# Matching a target bulk modulus among crystals that contain gallium

Which of 10 crystals that contain gallium has a bulk modulus of 33.29 GPa, within 7.00 GPa? The bulk modulus is calculated for one candidate at a time with r2SCAN+D4 in the unnamed plane-wave code.

Earlier calculations provide the formation energy of every candidate. The table shows them.

| candidate | structure | formation energy (eV/atom) |
|---|---|---|
| Al2GaInO6 | R3 | -2.6271 |
| LuGaO3 | R-3 | -2.9415 |
| GaInCu2O4 | P-6m2 | -1.3904 |
| Ga4AsP3 | Amm2 | -0.4979 |
| GaIn2Sb2P | P3m1 | -0.2215 |
| GaIn2Sb2As | P3m1 | -0.2439 |
| Ga4TeSe2S | P3m1 | -0.6112 |
| Ga3InSe2S2 | P3m1 | -0.7207 |
| GaAlP2 | Pmn2_1 | -0.6269 |
| Zn2AlGa2InO8 | C2/m | -2.1797 |

Among crystals that contain gallium, those with a higher formation energy mostly have a lower bulk modulus. Earlier results show this. The search uses it. First comes LuGaO3, with a bulk modulus of 195.22 GPa. The result is above the target, so a crystal with a higher formation energy comes next. This is Ga3InSe2S2, with -0.7207 eV/atom. Its result is 30.98 GPa. This meets the target. Ga3InSe2S2 has 30.98 GPa, against 33.29 GPa.